The aim was to find which of 11 crystals that contain aluminium has an elastic constant C44 of 41.9 GPa to within 4.0 GPa. Candidates were calculated one after another with SevenNet at the SevenNet-0 level. Earlier calculations provide the formation energy for every candidate. These values are given below.

| candidate | formation energy (eV/atom) |
|---|---|
| Mn6AlGaC2 (P4/mmm) | −0.2001 |
| AlP (zinc blende) | −0.6539 |
| LaLuAl2O6 (P4/mmm) | −3.2522 |
| LaLuAl2O6 (P-3m1) | −3.2138 |
| BaHfAl2O6 (P4/mmm) | −2.8763 |
| Mn3Al3Co2 (P-6m2) | −0.2376 |
| Al2In2Sb2PN (P3m1) | −0.0866 |
| AlGa2SbP2 (P3m1) | −0.3377 |
| LiMgAlF6 (P-31c) | −3.3963 |
| Al2NiCuPt (P3m1) | −0.5753 |
| NbAl4C4 (P-3m1) | −0.2239 |

Earlier results for crystals that contain aluminium show that those with a higher formation energy mostly have a lower elastic constant C44. This trend was used to guide the choice of candidates.

The search was started with LiMgAlF6, giving 58.4 GPa. A crystal with a higher formation energy was required, since the result was too high. For BaHfAl2O6, with −2.8763 eV/atom, the calculation yielded 91.8 GPa. The result for BaHfAl2O6 moved away from the target, contrary to the rule of thumb, which indicates that the formation energy is not the only factor. The search was nevertheless continued. Since the value exceeded the target, AlP, with a higher formation energy of −0.6539 eV/atom, was calculated next, yielding 39.4 GPa. With this value, the crystal sought was found, and no further candidates were examined.